The target is a change in volume per atom of -4.047 % for Sc4S3O3 (P2/m), with a tolerance of 0.500 %. The pressure is varied between runs, each calculated with PBEsol in the unnamed code. At settings other than 4, 8, 12 and 16 GPa, no runs could be done.

The first run, at 12 GPa, gives -9.725 %. The value lies below the target. To establish the direction of change, a further run is made at 16 GPa, which yields -13.601 %. Drawing a straight line through the two most recent results gives an estimate of about 6.1 GPa. At the nearest available setting, 8 GPa, the value is -6.994 %. A straight line through the last two runs reaches the target at about 4.4 GPa. The nearest available setting is 4 GPa, which gives -3.833 %. This lies within the tolerance, and the search ends after four runs.